The electron affinity should be 1.857 eV, within 0.100 eV. Candidates: 13 films with (11-20) faces that contain sulfur, calculated in turn with PBE in GPAW. The candidates and their band gaps, as found in earlier calculations, are as follows.

| candidate | crystal structure | film | band gap (eV) |
|---|---|---|---|
| CdPbSeS(11-20) | R3m | 4.1 Å | 1.9 |
| LiNbS3(11-20) | R3c | 12.6 Å | 0.9 |
| PbSnS2(11-20) | R-3m | 4.2 Å | 1.5 |
| Li4SeS(11-20) | R-3m | 4.2 Å | 3.2 |
| MnCdS2(11-20) | R3m | 4.1 Å | 0.6 |
| CdHg2Te2S(11-20) | P3m1 | 6.8 Å | 1.1 |
| RbYS2(11-20) | R-3m | 8.2 Å | 2.5 |
| SnPb2Se2S(11-20) | P3m1 | 6.5 Å | 0.5 |
| Li5Ga5Te8S2(11-20) | – | 11 Å, S at the surface | 0.8 |
| ZnHgTeS(11-20) | R3m | 6.5 Å | 1.1 |
| Y2Se2S(11-20) | P-6m2 | 8.8 Å | 0.8 |
| BaAg2S2(11-20) | P-3m1 | 4.4 Å | 1.2 |
| In2CS(11-20) | R3m | 3.8 Å | 1.0 |

Earlier results for films with (11-20) faces that contain sulfur show that those with a larger band gap mostly have a smaller electron affinity. This guides the choice of the next candidate.

1. The first candidate is In2CS(11-20). Its electron affinity comes out as 4.182 eV.
2. The result is too high. Moving to a larger band gap, Li4SeS(11-20) at 3.2 eV gives 1.926 eV.

That is within the tolerance around the target of 1.857 eV, so this crystal is the answer. The search took two runs.